For CdSe (zinc blende), the share of Se replaced by S is varied until the volume per atom equals 25.5 Å³ within 0.2 Å³. Each run uses PET-OMAD-S+D3(BJ) in UPET 0.3.1. The available settings are restricted to 0, 25, 50, 75 and 100 %.

Starting point: 100 %, with a result of 24.0 Å³.

Because the starting setting lies at the edge of the range and its result is too low, the remaining settings all lie on one side. Of these, 50 % is run next and yields 25.6 Å³.

The result matches 25.5 Å³ within the tolerance. The search ends here.